This part of the data set records a search for the biaxial strain in the (001) plane that brings the density of ZrHfO4 (P2_1/c) to 7.603 g/cm³, to within 0.030 g/cm³, using calculations with PBEsol in Quantum ESPRESSO. The settings available for runs are -3, -1.5, 0, +1.5 and +3 %, and each run uses exactly one of them.

The initial run is made at 0 % and gives 7.337 g/cm³. The result up to here was too low. Given that stretching a crystal usually lowers its density, the appropriate next setting was −1.5 %, and it gave 7.468 g/cm³. From a straight line through the previous two points, the target should lie at about −3.0 %. The run at −3 %, the closest setting available, returns 7.604 g/cm³. As this lies within the tolerance of the target, the search ended at this point.